Which of 12 crystals of three elements has a mean nearest-neighbour distance of 2.47 Å, within 0.03 Å? Calculations with optB88-vdW in VASP 6.6.1 are run for one candidate at a time. The mean atomic mass is already known for every candidate. The table below lists it.

```
candidate                 mean atomic mass (u)
TaNiSi (half-Heusler)                       89
KMnF3 (cubic perovskite)                    30
Ti2CN (P4/mmm)                              30
ZrSiC2 (P6_3mc)                             36
W4PI (P4mm)                                149
FeNiPt2 (Pmmm)                             126
HfNb2N3 (I4/mmm)                            68
NiCu2Pb (Heusler)                           98
KAl9Co2 (P6/mmm)                            33
NaBiO2 (P4mm)                               66
Si2Bi2O7 (Fd-3m)                            53
Si2Ge3Sn (Imm2)                             65
```

Earlier results for crystals of three elements show that a higher mean atomic mass mostly goes with a larger mean nearest-neighbour distance. This trend guides the choice of candidates.

1. For the first candidate, KMnF3, the mean nearest-neighbour distance is 2.27 Å.
2. This result is too low. A crystal with a higher mean atomic mass is taken next. This is Si2Bi2O7, with a mean atomic mass of 53 u, and it gives 1.95 Å.
3. Contrary to the expected trend, Si2Bi2O7 takes the value further from the target. This shows that the mean atomic mass is not the only factor. The search continues. Since the result is too low, a candidate with a higher mean atomic mass is chosen. FeNiPt2 has a mean atomic mass of 126 u and gives 2.66 Å.
4. The last two results define a straight line that meets the target at a mean atomic mass near 106 u. The candidate NiCu2Pb, with 98 u, comes closest. The calculation gives 2.70 Å.
5. The result for NiCu2Pb moved away from the target, against the rule of thumb. The mean atomic mass is therefore not all that counts. The search goes on. Since the result is too high, a candidate with a lower mean atomic mass is chosen. Si2Ge3Sn has a mean atomic mass of 65 u and gives 2.47 Å.

This crystal meets the target of 2.47 Å within the tolerance. Five runs were needed in total.